The aim is to find, among 8 crystals of space group Amm2 that contain aluminium, a crystal whose Drude plasma energy is 4.58 eV to within 0.07 eV. Each candidate is calculated in turn with r2SCAN using the unnamed code. From earlier calculations, the volume per atom of each candidate is already known:

```
candidate  volume per atom (Å³)
La2AlSi                  27.655
Al3NiCuPt                13.342
Al3CoNiCu                12.305
Al3NiCuRh                13.051
TiNbAl4                  15.859
TiAl4Mo                  15.281
TiTaAl4                  15.783
Al3NiCuRu                13.030
```

In earlier results for crystals of space group Amm2 that contain aluminium, those with a larger volume per atom have mostly had a lower Drude plasma energy, and this guides the choice here.

The first candidate is La2AlSi, and its Drude plasma energy comes out at 2.84 eV. As the result lies below the target, the search continues with TiTaAl4, where the volume per atom is smaller at 15.783 Å³, and obtains 4.54 eV. This crystal fits the requirement, so no further candidates need to be checked.